We seek the biaxial strain in the (001) plane at which GaAlSb2 (Cm) has a mean nearest-neighbour distance of 2.8449 Å, to within 0.0020 Å. The mean nearest-neighbour distance is calculated with PBE using VASP 6.6.1. Consider only -2, -1, 0, +1 and +2 %, since runs at any other setting are not possible here.

The first run, at 0 %, gives 2.8348 Å. With the value too low, the next setting is chosen on the side indicated by the fact that stretching a crystal usually moves its atoms apart. This is +1 %, and the result is 2.8408 Å. A linear estimate based on the last two runs gives about +1.7 %. At +2 %, the nearest available setting, the result is 2.8456 Å. This lies within the tolerance, and the search ends.